In this example we have 9 crystals of space group I-4m2 that contain lead and want to find one whose elastic constant C12 is 17 GPa, within 1 GPa. The elastic constant C12 is calculated for one candidate at a time, using PET-OMat-S in UPET. The table below lists the formation energy of all candidates, taken from calculations done earlier.

| candidate | formation energy (eV/atom) |
|---|---|
| Si7Pb3 | 0.184 |
| Ge2SnPb2C | 0.665 |
| Ge2Pb3C | 0.752 |
| GePb3C2 | 1.130 |
| Si2PbC3 | 0.451 |
| Si4PbC5 | 0.187 |
| Ge5Sn2Pb3 | 0.172 |
| Si6PbC7 | 0.065 |
| Ge3SnPb2 | 0.187 |

A helpful pattern comes from earlier results for crystals of space group I-4m2 that contain lead: when the formation energy is higher, the elastic constant C12 is mostly higher too. We use this to decide where to look.

For GePb3C2, the first candidate, the result is 37 GPa.

The result is too high. Following our rule, we turn to Ge3SnPb2, which has a lower formation energy of 0.187 eV/atom, and obtain 17 GPa.

This result, 17 GPa for Ge3SnPb2, is close enough to 17 GPa, so the search is complete after two runs.